This memo tracks a search through 16 crystals that contain molybdenum for a transverse speed of sound of 4.468 km/s, within 0.100 km/s. Each candidate is run separately with PBEsol in the unnamed plane-wave code.

The mean nearest-neighbour distance for each candidate is already known from earlier calculations:

```
candidate   structure  mean nearest-neighbour distance (Å)
V2Mo2Si7Ge         Cm                               2.5641
MoC         NiAs type                               2.1899
NbVMo            I4mm                               2.6666
Ti3Ni2Mo       P4/mmm                               2.6025
NbMo3          P4/mmm                               2.7375
MoSi2C3          P3m1                               1.9059
HfMo2SiC4        P3m1                               1.9988
W3Mo5N8          C2/m                               2.1499
Ta3Mo3C4N2         P2                               2.1886
VNi4Mo           Pmmm                               2.4860
TaRhWMo         F-43m                               2.7220
Nb2Mo3           R-3m                               2.7284
TiAl5AgMo      P4/mmm                               2.7340
Ta5W4Mo        P4/mmm                               2.7733
TaMoC2          P-3m1                               2.2156
HfMoSi           Fmmm                               2.6001
```

Earlier work on crystals that contain molybdenum gives a useful rule of thumb: larger mean nearest-neighbour distance, mostly lower transverse speed of sound. That is what steers the next pick.

The first candidate is VNi4Mo, and its transverse speed of sound comes out at 3.330 km/s. That is too low, so we move to a crystal with a smaller mean nearest-neighbour distance: W3Mo5N8, at 2.1499 Å. It gives 4.529 km/s. The search is done, since this crystal is the match. Total: two runs.